For TiB2 (P6/mmm), the isotropic strain is to be found at which the pressure comes to -31.1 GPa, with a tolerance of 4.0 GPa. The runs are done with PBEsol in the unnamed plane-wave code. No settings other than -4.2, -4.19, -2.33, -1.32, -1.04, -0.86, +2.66 and +4.99 % are accessible for the runs.

The search is started at -1.04 %, where 8.9 GPa results. Because compressing the lattice raises the pressure, a value that is too high indicates on which side the next setting should lie. The setting +2.66 % was taken and yielded -18.1 GPa. About +4.441 % is obtained as a linear estimate from the last two runs. +4.99 % is the nearest setting available, and -29.5 GPa is found there. The result lies close enough to the target, and no further runs are needed. In total, three runs were made.